Search over pressure for a given band gap of LaScSi2O7 (C2)

Which pressure brings the band gap of LaScSi2O7 (C2) to 7.50 eV, within 0.01 eV? Calculations with PBE0, done in VASP, settle this. These calculations start from structures relaxed with another method, PBEsol. Calculations can be done at 0, 4, 8, 12 and 16 GPa and at no other setting.

The first run, at 12 GPa, gives 7.60 eV. This is too high. The direction is not yet known, so a second run is made at 16 GPa. It gives 7.67 eV. Drawing a straight line through the last two results points to about 6.3 GPa. The next run is at 8 GPa, the nearest possible. It gives 7.56 eV. A linear estimate from the last two runs gives about 3.6 GPa. The run is made at 4 GPa, the nearest setting. Result: 7.51 eV. The target 7.50 eV is met within the tolerance. The search ends here.

The table lists all runs in the order in which they were made.

\begin{tabular}{lr}
\hline
pressure (GPa) & band gap (eV) \\
\hline
12 & 7.60 \\
16 & 7.67 \\
8 & 7.56 \\
4 & 7.51 \\
\hline
\end{tabular}